The task is to find, among 14 crystals that contain rhodium, one whose density of states near the Fermi level is 0.384 states/eV per atom within 0.030 states/eV per atom. Candidates are calculated one by one with PBE, using CP2K. The following table gives the mean atomic mass, known already, for all candidates.

<table>
<tr><th>candidate</th><th>mean atomic mass (u)</th></tr>
<tr><td>Al3Rh (P4/mmm)</td><td>46.0</td></tr>
<tr><td>Al2RhRu (Heusler)</td><td>64.5</td></tr>
<tr><td>RhBiSO2 (P4mm)</td><td>75.2</td></tr>
<tr><td>PtRhPb4 (I422)</td><td>187.8</td></tr>
<tr><td>Al3Cu3Rh2 (P-6m2)</td><td>59.7</td></tr>
<tr><td>CoRh (WC type)</td><td>80.9</td></tr>
<tr><td>Al4CoRh2Ru (P4mm)</td><td>59.2</td></tr>
<tr><td>Lu2CoRhC2 (Pmmm)</td><td>89.3</td></tr>
<tr><td>CoRh (P-3m1)</td><td>80.9</td></tr>
<tr><td>Al2CuRh (P4/mmm)</td><td>55.1</td></tr>
<tr><td>Al4Rh3 (I4/mmm)</td><td>59.5</td></tr>
<tr><td>CeRh2P2 (P4/nmm)</td><td>81.6</td></tr>
<tr><td>RhO2 (rutile)</td><td>45.0</td></tr>
<tr><td>AlRh (C2/m)</td><td>64.9</td></tr>
</table>

Among crystals that contain rhodium, a higher mean atomic mass has mostly gone together with a higher density of states near the Fermi level in earlier results, and the search makes use of this.

For PtRhPb4, the first candidate, the calculation gives 0.545 states/eV per atom.

Above the target as it is, this result calls for a crystal with a lower mean atomic mass. The choice falls on Lu2CoRhC2, with 89.3 u, which gives 0.569 states/eV per atom.

Contrary to the rule of thumb, Lu2CoRhC2 lies further from the target than the previous candidate. The mean atomic mass alone does not decide the outcome, and the search goes on. With the last value too high, AlRh is taken next, as its mean atomic mass (64.9 u) is lower. The calculation yields 0.517 states/eV per atom.

Since the value exceeds the target, the search moves to Al3Rh, whose mean atomic mass of 46.0 u is lower. Its result is 0.404 states/eV per atom.

This crystal is the one sought, and the search ends after four runs.